Which of 10 crystals of space group P-4m2 has a transverse speed of sound of 2.40 km/s, within 0.10 km/s? Each candidate is calculated in turn. The calculations use PBEsol in VASP 6.6.1. For each candidate, the mean nearest-neighbour distance is known from previous calculations. The table collects these values.

| candidate | mean nearest-neighbour distance (Å) |
|---|---|
| AlGa2InP4 | 2.39 |
| ZrTiCo2P2 | 2.38 |
| ScAlP2 | 2.43 |
| ZnCd3Te4 | 2.75 |
| InAgSe2 | 2.60 |
| AlInB2N4 | 1.73 |
| HfSiC2 | 1.99 |
| Hg4Te3Se | 2.77 |
| Cd3HgS4 | 2.53 |
| Ni2NCl | 1.96 |

Earlier results for crystals of space group P-4m2 show a trend. Those with a larger mean nearest-neighbour distance mostly have a lower transverse speed of sound. This guides the choice. The rule applies only to crystals of space group P-4m2. The search starts with ZnCd3Te4. The result is 1.66 km/s. The value falls short. A smaller mean nearest-neighbour distance should help. Cd3HgS4 has 2.53 Å and gives 1.76 km/s. The result is below the target. So a crystal with a smaller mean nearest-neighbour distance comes next: ZrTiCo2P2, at 2.38 Å. It yields 3.97 km/s. The last two results suggest, on a straight line, a mean nearest-neighbour distance of about 2.49 Å. The nearest candidate still open is ScAlP2 (2.43 Å). Its result is 2.05 km/s. Too low. The next pick is AlGa2InP4, whose mean nearest-neighbour distance is smaller, at 2.39 Å. The result is 3.38 km/s. The search ends without a match. The results so far and the search rule put the wanted mean nearest-neighbour distance between 2.39 Å and 2.43 Å. No untried candidate falls in that range. The closest result came from ScAlP2, at 2.05 km/s. The search took five runs.